## Finding the biaxial strain in the (001) plane that gives SiCN2 (Pmn2_1) a chosen mean nearest-neighbour distance

The question here is which biaxial strain in the (001) plane sets the mean nearest-neighbour distance of SiCN2 (Pmn2_1) to 1.5669 Å, within 0.0010 Å, and we answer it with MACE-MPA-0 calculations in MACE. Calculations are possible at 0, +1, +2 and +3 % and at no intermediate or further settings.

A first calculation at +1 % gives 1.5512 Å.

So far the result is too low, and stretching a crystal usually moves its atoms apart. The search therefore continues with +2 % and obtains 1.5588 Å.

A linear estimate from the last two runs places the target near +3.1 %. We run at +3 %, the closest setting available, and obtain 1.5664 Å.

This lies within the tolerance of the target, so the search ends.